The question addressed here is which of 10 crystals that contain hydrogen has a density of 8.3 g/cm³, within 0.3 g/cm³. The density is calculated with PBE in VASP for one candidate at a time.

The table below lists the candidates together with their mean atomic mass, which is already known.

```
candidate,structure,mean atomic mass (u)
MgPb2H6N,Fm-3m,45.9
Hf3H,P6_322,134.1
ZnH3,Cu3Au type,17.1
Zn2H,I4_1/amd,43.9
DyAgH2,P6_3/mmc,68.1
RhH2,I4/mmm,35.0
Hf5H2,I4/m,127.8
Dy2H,cubic Laves,108.7
Be3ReH,Pmmm,42.9
AlH3,R-3c,7.5
```

Previous results for crystals that contain hydrogen suggest a common trend: where the mean atomic mass is higher, the density is mostly higher as well, and the search draws on this. The first crystal calculated is Hf3H, which gives 12.9 g/cm³. Since this is too high, a crystal with a lower mean atomic mass is taken next: DyAgH2, with a mean atomic mass of 68.1 u, which gives 8.7 g/cm³. Because the value exceeds the target, MgPb2H6N is tried next, since its mean atomic mass of 45.9 u is lower. It returns 7.5 g/cm³. After three runs, the search ends without a match. Taken together with the rule that guided the selection, the results so far place the wanted crystal at a mean atomic mass between 45.9 u and 68.1 u, yet none of the candidates still untried falls within that interval. The closest result obtained was that of DyAgH2, at 8.7 g/cm³.